Which of 10 crystals of space group R-3c has a formation energy of -2.325 eV/atom, to within 0.080 eV/atom? We calculate the formation energy for one candidate at a time, using MACE-MPA-0+D3(BJ) in MACE. The table below lists, for each candidate, the volume per atom obtained in earlier calculations.

```
candidate,volume per atom (Å³)
LiBiO3,12.2
LaAlS3,19.9
Ca3N2,17.6
Se2C,28.6
TaCuO3,11.2
AlBiO3,10.9
In2O3,13.0
Cs6Br4O,42.9
GaInO3,11.0
ZnCS3,16.9
```

To guide the choice, we use what earlier results for crystals of space group R-3c show, namely that a larger volume per atom usually comes with a higher formation energy.

We start with ZnCS3, for which the calculation gives -0.096 eV/atom. The value lies above the target, so the next candidate should have a smaller volume per atom. We take GaInO3, with 11.0 Å³, and obtain -1.846 eV/atom. We are above the target and therefore move to a smaller volume per atom. For AlBiO3, at 10.9 Å³, we find -2.320 eV/atom. This is the crystal we were looking for, and it took three runs to find it.